## Worked exercise: screening crystals that contain antimony for a given Fermi velocity

Using PBEsol in CP2K, we calculated the Fermi velocity of one candidate at a time, looking among 12 crystals that contain antimony for a value of 11.341 ×10⁵ m/s within 0.200 ×10⁵ m/s. Before the search, we gathered the volume per atom of each candidate from earlier calculations:

```
candidate              volume per atom (Å³)
ZrPbSbN (P3m1)                         23.8
AuSb2 (fluorite)                       26.7
Rh2Sb (antifluorite)                   18.3
HgSbS2 (R-3m)                          22.9
MgPtSb (half-Heusler)                  21.2
MnNiSb (half-Heusler)                  16.9
MoSb (WC type)                         19.9
MgGeSb2 (R-3m)                         25.7
NaSb (P4/mmm)                          26.0
LuPd2Sb (Heusler)                      18.7
MgAgSb (half-Heusler)                  23.3
GaInSbN (Cm)                           19.7
```

The choice was guided by earlier results for crystals that contain antimony: among them, a larger volume per atom mostly came with a higher Fermi velocity.

Starting with MgAgSb, we found a Fermi velocity of 7.505 ×10⁵ m/s. The value lay below the target, so the search moved to a larger volume per atom. For AuSb2, with 26.7 Å³, the calculation gave 11.332 ×10⁵ m/s. This crystal fell within the tolerance, so the search was complete after two runs.